## Searching crystals of three elements for a wanted Debye temperature

Among 13 crystals of three elements, the task is to find one with a Debye temperature of 424 K, within 20 K. Candidates were run with PET-MAD-S 1.6 in UPET 0.3.1, one by one. Earlier calculations give the following values of volume per atom for the candidates.

| candidate | structure | volume per atom (Å³) |
|---|---|---|
| AlW2Mo | Imm2 | 15.570 |
| Zn5Se4S | I-4m2 | 22.078 |
| KTaO3 | cubic perovskite | 12.741 |
| CdHg2S3 | P3m1 | 25.876 |
| ScInN2 | P-3m1 | 11.906 |
| Sc3AlN4 | Pm-3m | 10.655 |
| W3Si5Ge | Cm | 13.616 |
| Al4SbAs3 | Amm2 | 24.520 |
| Cu3AuSn4 | Pmma | 19.882 |
| CaSn3Se4 | Pm-3m | 27.174 |
| Sn2SN | P4/mmm | 19.119 |
| CdPb3S4 | Pm-3m | 25.311 |
| Sn8Se5S3 | C2/m | 26.388 |

The choice is guided by earlier results for crystals of three elements. In these, crystals with a larger volume per atom mostly have a lower Debye temperature. The first candidate is KTaO3, whose Debye temperature comes out at 580 K. Above the target, so the search turns to a larger volume per atom. For AlW2Mo, with a volume per atom of 15.570 Å³, the result is 379 K. A straight-line estimate through the last two results lands at a volume per atom of about 14.937 Å³. Since W3Si5Ge, at 13.616 Å³, is closest among the rest, it was run next and gave 552 K. The search ends without a crystal to report. Its rule and the results so far say the volume per atom should lie between 13.616 Å³ and 15.570 Å³, yet every candidate left untried falls outside that range. The nearest result was 379 K, for AlW2Mo. The target had been 424 K, and three runs were made in total.